We calculate the minimum direct gap of 9 crystals of space group R3 with PBE in GPAW, one candidate at a time, until one comes within 0.1 eV of 3.4 eV. Here is the volume per atom for each candidate, as found in earlier calculations.

```
candidate  volume per atom (Å³)
La2LuAlO6                  14.2
Si5SnC6                    11.4
Si3Sn                      23.8
Al3BiO6                    10.4
MgCdPb2O6                  13.5
Pt3PO4F3                   16.3
Mg2ZrGeO6                  10.9
Sc2AlBiO6                  12.2
Al3InO6                     9.8
```

For crystals of space group R3, earlier calculations suggest that as volume per atom rises, minimum direct gap tends to fall. The choice of the next candidate follows this trend.

To begin, we calculate Si5SnC6 and obtain 2.7 eV. We need to go up, so we try Al3InO6, whose volume per atom of 9.8 Å³ is smaller. The calculation gives 3.6 eV. The last two results, joined by a straight line, point to a volume per atom near 10.2 Å³. Running Al3BiO6, whose volume per atom of 10.4 Å³ is the nearest among those left, gives 2.8 eV. The search ends here without a match. Based on the results so far and the rule that guided the search, the wanted crystal should have a volume per atom between 9.8 Å³ and 10.4 Å³, but none of the untried candidates falls in that range. The closest result came from Al3InO6, at 3.6 eV.